SiGe (zinc blende): finding the pressure for a given Poisson's ratio

For SiGe (zinc blende), which pressure gives a Poisson's ratio of 0.2333, within 0.0020? Each run is an r2SCAN calculation in VASP. The set of possible settings is fixed. It consists of 0, 1.5, 3, 4.5 and 6 GPa.

A first calculation at 0 GPa yields 0.1975. A value that is too low at an end setting leaves one direction open. The search takes that direction. 3 GPa gives 0.2228. From the last two runs, a straight line puts the target at about 4.2 GPa. At 4.5 GPa the value is 0.2335. The tolerance is met. The search stops here.